The task is to find the share of Al replaced by Ga that brings the static permittivity of LiAlO2 (R-3m) to 12.8, within 0.2, with PBEsol calculations in VASP. Calculations are available only at 0, 33.3, 66.7 and 100 %.

The first run, at 100 %, gives 16.0. The first run, at the extreme end of the available settings, gives a value above the target, so only the settings on one side remain. The next is 66.7 %, which gives 14.4. A straight line through the last two runs reaches the target at about 33 %. The nearest available setting, 33.3 %, gives 12.8. This falls within the tolerance, which concludes the search.

In order of execution, the runs are as follows.

| share replaced (%) | static relative permittivity |
|---|---|
| 100 | 16.0 |
| 66.7 | 14.4 |
| 33.3 | 12.8 |